For SiSnSe3S (single layer), the task is to tune the biaxial strain in its plane until the band gap is 0.268 eV to within 0.006 eV. The calculations were done with r2SCAN in GPAW. We can only run at -1.2, 0, +1.2 and +2.4 %, which means the closest match among those is the best we can report.

At 0 %, the first calculation comes out at 0.306 eV. The value is above the target, but a single run doesn't show the direction. A second run at +1.2 % gives 0.345 eV. A straight-line fit to the last two runs points to about -1.2 %. The nearest setting is -1.2 %, with a result of 0.267 eV. Good enough, as it's inside the tolerance, and the search ends there.